## Matching a set band gap among crystals that contain sulfur

Which of 15 crystals that contain sulfur has a band gap of 3.7 eV, within 0.1 eV? The band gap is calculated with PBE+D3(BJ) in GPAW, one candidate at a time. The geometries come from an earlier relaxation with PBEsol. Each candidate's mean atomic mass is known beforehand, as listed below.

| candidate | mean atomic mass (u) |
|---|---|
| MgZn3S4 (Pm) | 43.59 |
| LiGaS2 (P-3m1) | 35.20 |
| LuCuS2 (P3m1) | 75.66 |
| Li8Se3S (Pm-3m) | 27.04 |
| AlGaAg2S4 (I-4) | 55.09 |
| CsKSI3Br3 (R3m) | 91.61 |
| Zn3Bi2S2Cl8 (C2/m) | 64.12 |
| Cd3Hg3TeSe2S3 (P31m) | 110.06 |
| AlGaS3 (Cm) | 38.58 |
| Cu2SeSO8 (Amm2) | 30.51 |
| Zn6TeSe3S2 (Cm) | 68.41 |
| Mg2SeS (R-3m) | 39.91 |
| Mg4Te2SeS (Pmm2) | 57.93 |
| K2SI3Br3 (R3m) | 81.19 |
| Zn2Cd2Hg2Se3S3 (Pc) | 90.82 |

Earlier results show a pattern for crystals that contain sulfur. Those with a higher mean atomic mass mostly have a smaller band gap, which guides the next pick.

Zn6TeSe3S2 is run first and yields 1.2 eV. Below the target. A lower mean atomic mass is tried with Cu2SeSO8 (30.51 u), which gives 0.0 eV. This runs against the rule of thumb: Cu2SeSO8 lands further from the target. Mean atomic mass is not the only factor. To bring the value up, Li8Se3S follows, whose mean atomic mass of 27.04 u is lower. Result: 3.7 eV. Li8Se3S hits the target of 3.7 eV with 3.7 eV, after three runs.